Using r2SCAN+D4 in the unnamed code, we calculate the mean nearest-neighbour distance of 11 crystals that contain indium one at a time until one lies within 0.030 Å of 2.673 Å.

The mean atomic mass of every candidate is already known and is listed below.

```
candidate           mean atomic mass (u)
InCuBr4 (P2/m)                        83
In3Sb2As (I-4m2)                     110
Ga2In2Se3S (P3m1)                     80
Al2In3N5 (I-4m2)                      47
AlGaIn2O6 (Cm)                        42
GaInS2 (P6_3mc)                       62
InCuI4 (P2/m)                        114
GaIn3As4 (P-43m)                      89
InAg3 (Cu3Au type)                   110
GaIn2Sb3 (P3m1)                      111
InCuCl4 (P2/m)                        53
```

For crystals that contain indium, earlier results link a higher mean atomic mass to a larger mean nearest-neighbour distance in most cases. The choice of candidates follows this rule.

Starting with InCuCl4, we get 2.514 Å. This is too low, so the next candidate has a higher mean atomic mass: GaInS2, with 62 u. It gives 2.429 Å. With GaInS2 the result got worse, contrary to the rule of thumb. This shows that the mean atomic mass is only a rough guide. We continue. Since the value is below the target, the next choice is InCuBr4, whose mean atomic mass is higher at 83 u. The result is 2.661 Å. InCuBr4 meets the target with 2.661 Å. The search took three runs.